Among 8 crystals of four elements, I'm looking for one whose band gap comes to 0.37 eV, within 0.05 eV. Method: LDA in CP2K, one candidate per run. All structures come from an earlier relaxation with PBEsol.

The candidates, with their mean atomic mass, which is known already:

| candidate | mean atomic mass (u) |
|---|---|
| Sc3Al2InN6 (C2/m) | 32.3 |
| GaIn2AsN2 (Imm2) | 67.0 |
| MnCdTeSe (Cm) | 93.5 |
| CoNi7SiGe7 (Cm) | 62.9 |
| Ga5SbAs2P2 (Cm) | 68.2 |
| GaGeSbSe4 (I-4m2) | 82.9 |
| YAlInN3 (Imm2) | 45.5 |
| La2ZrTiO7 (Cmc2_1) | 48.1 |

The choice leans on earlier results for crystals of four elements, where a higher mean atomic mass has mostly meant a smaller band gap.

MnCdTeSe goes first and comes out at 0.29 eV.

Too low. Going to a lower mean atomic mass, I picked GaGeSbSe4 (82.9 u), which gives 0.00 eV.

Against the rule of thumb, GaGeSbSe4 moved away from the target. Mean atomic mass is a guide, not the whole story. Since the value is below the target, a crystal with a lower mean atomic mass is chosen next. This is Ga5SbAs2P2 (68.2 u), which gives 0.34 eV.

This crystal fits the target of 0.37 eV. The search ends here.